# Locating the thickness of a film with (100) faces at which GeO2 (rutile) attains a required band gap

This section describes a search for the thickness of a film with (100) faces at which the calculated band gap of GeO2 (rutile) equals 2.242 eV within 0.030 eV. All runs used PBE+D3 as implemented in VASP. The atomic positions and cell parameters used were those obtained from a previous PBEsol relaxation. Runs are available at 4.4, 6.6, 8.9 and 11.1 Å and at no other settings.

The initial setting of 6.6 Å results in 2.403 eV.

This is too high, and since a single run does not indicate which direction to take, a second run was performed at 8.9 Å. It gives 2.238 eV.

The target of 2.242 eV is met at 8.9 Å, where the value is 2.238 eV. This required two runs in total.